**Strain along [001] under uniaxial stress needed for a given mean nearest-neighbour distance in SiGe3 (C2/m)**

Goal: find the strain along [001] under uniaxial stress at which the mean nearest-neighbour distance of SiGe3 (C2/m) reaches 2.419 Å, within 0.001 Å. Calculations with r2SCAN in the unnamed code. The available settings are 0, +1, +2 and +3 %, and no others can be run.

Starting at 0 %: 2.412 Å.

Current result: too low. Because stretching a crystal usually moves its atoms apart, +1 % is the setting to try next. The run gives 2.418 Å. This is within tolerance of the target, so the search ends.